### Finding the biaxial strain in the (11-20) plane that gives BP (wurtzite) a chosen mean nearest-neighbour distance

We look for the biaxial strain in the (11-20) plane at which BP (wurtzite) has a mean nearest-neighbour distance of 1.989 Å, within 0.001 Å, using GFN1-xTB in tblite. The set of possible settings is limited to 0, +0.8, +1.6 and +2.4 %.

Starting at 0 %, we get 1.979 Å. The current result is too low. We know that stretching a crystal usually moves its atoms apart, so we move to +1.6 %, and the value there is 1.989 Å. This result is close enough to 1.989 Å, so we stop here.